**The band gap of Ge2SeS (Pmn2_1) as a function of biaxial strain in the (010) plane: locating the target**

The question for Ge2SeS (Pmn2_1) is at which biaxial strain in the (010) plane its band gap reaches 1.007 eV, within 0.050 eV. We are answering it with TASK calculations in GPAW 26.7.0. Before these calculations, we relaxed all structures with rev-vdW-DF2. Runs are only possible at -1.2, 0, +1.2 and +2.4 %.

We started at 0 % and got 1.310 eV. Too high so far. To see which way the value moves, we ran a second point at +1.2 % and got 1.633 eV. A straight line through the last two runs reaches the target at about -1.1 %. The nearest setting we can use is -1.2 %, which gives 0.973 eV. That result falls inside the tolerance, which completes the search.